Goal: the share of Pd replaced by Pt where FePd3 (Pmmm)'s density of states near the Fermi level comes to 0.931 states/eV per atom, within 0.006 states/eV per atom. Calculations are done with PBE in VASP. The available settings are 0, 33.3, 50, 83.3 and 100 %, and no others.

The first run is at 33.3 %. It gives 0.950 states/eV per atom. Too high, and one run gives no direction. A second run follows at 50 %. It gives 0.965 states/eV per atom.

A linear estimate from the last two runs gives about 12 %. The closest setting we can use is 0 %. The result is 0.932 states/eV per atom. This is within the tolerance. The search ends.